The aim was to find, among 13 crystals that contain indium, one whose mean nearest-neighbour distance is 2.6133 Å to within 0.0300 Å. I used PBE+D4 in CP2K and calculated one candidate at a time.

Below, each candidate is listed with its known mean atomic mass.

| candidate | structure | mean atomic mass (u) |
|---|---|---|
| InAs | Immm | 94.9 |
| In2SbAs | R3m | 106.6 |
| InSb | zinc blende | 118.3 |
| AlGa2In3N6 | P31m | 49.6 |
| InAs | zinc blende | 94.9 |
| NaSrIn3P4 | P-43m | 64.3 |
| InBAsN | P-6m2 | 53.6 |
| GaIn3Bi4 | Pmm2 | 156.3 |
| In3SbP2 | P3m1 | 88.0 |
| In2PN | P-4m2 | 68.7 |
| In5AsP4 | Imm2 | 77.3 |
| In2TeSe | Cm | 109.1 |
| Al2In2SbAs2N | Pmm2 | 71.2 |

For crystals that contain indium, earlier results indicate that a higher mean atomic mass mostly goes with a larger mean nearest-neighbour distance, and I chose the candidates with this in mind. For the first candidate, In2PN, the mean nearest-neighbour distance is 2.3121 Å. The result lies below the target, so the next candidate was InAs (zinc blende), with a higher mean atomic mass of 94.9 u. Its result is 2.6563 Å. The result lies above the target, so the next candidate was In3SbP2, with a lower mean atomic mass of 88.0 u. Its result is 2.6018 Å. So this is the crystal that the search was meant to find, reached after three runs.